The minimum direct gap of Rb2S (antifluorite) is to be brought to 2.93 eV, within 0.02 eV, by varying the pressure. Each run is a PBEsol+D3(BJ) calculation in PySCF 2.15.1. Structures had been relaxed with PBEsol before these calculations. The accessible settings are limited to 0, 1, 2 and 3 GPa.

The first run, at 0 GPa, gives 2.43 eV. With the first run at the edge of the range already too low, the remaining candidates all lie on one side. The next is 2 GPa, with 2.78 eV. Drawing a straight line through the last two results puts the target near 2.9 GPa. The run at 3 GPa, the nearest setting, gives 2.92 eV. The target 2.93 eV is met within the tolerance, and the search ends.